## Searching among films with (010) faces for a crystal with a given ionisation energy

Here I look among 14 films with (010) faces for one with an ionisation energy of 5.969 eV within 0.200 eV, calculating each candidate in turn with PBEsol in Quantum ESPRESSO. From earlier calculations, the candidates have the following mean nearest-neighbour distances.

| candidate | crystal structure | film | mean nearest-neighbour distance (Å) |
|---|---|---|---|
| MgCd3Se2S2(010) | Cm | 4.2 Å | 2.45 |
| Ge2N2O(010) | Cmc2_1 | 8.7 Å | 1.77 |
| ZnBeHgTe3(010) | Cm | 4.3 Å | 2.46 |
| ZrTiO4(010) | P2_1/m | 7.2 Å | 1.90 |
| Y2Sc2AlPN4(010) | Imm2 | 4.5 Å | 2.11 |
| MgZnO2(010) | Cm | 8.2 Å | 1.92 |
| Rb2S(010) | Pnma | 7.6 Å | 3.11 |
| ZnSiS3(010) | Cc | 16.7 Å | 2.12 |
| RbKCu2O4(010) | Amm2 | 7.0 Å | 2.02 |
| AlIn2SbP2(010) | Imm2 | 4.2 Å | 2.46 |
| ScAl5N6(010) | C2/m | 8.8 Å | 1.96 |
| Ga2In2SbAs3(010) | Cm | 8.4 Å | 2.53 |
| SnS(010) | Pnma | 4.0 Å | 2.56 |
| GeSnO4(010) | Cmmm | 9.8 Å | 1.93 |

Among films with (010) faces, a larger mean nearest-neighbour distance has mostly gone with a lower ionisation energy in earlier results, and this guides my choice. For ZrTiO4(010), my first candidate, I obtain 7.141 eV. The value is too high, so the next candidate is ZnSiS3(010), with a larger mean nearest-neighbour distance of 2.12 Å. It yields 5.998 eV. This crystal meets the requirement, and the search ends.